At which strain along [0001] under uniaxial stress does the density of Si2Ge3Sn (P3m1) reach 4.55 g/cm³, within 0.01 g/cm³? You answer this with PBEsol calculations in GPAW. You can run the calculation only at -2, -1, 0, +1 and +2 %.

A first calculation at -1 % gives 4.62 g/cm³. So far the result is too high. We know that stretching a crystal usually lowers its density. This tells us which side to search, and the next run uses +1 %, which gives 4.57 g/cm³. The last two runs, joined by a straight line, suggest about +1.8 %. The closest available choice is +2 %, and it yields 4.54 g/cm³. This lies within the tolerance, so the search stops.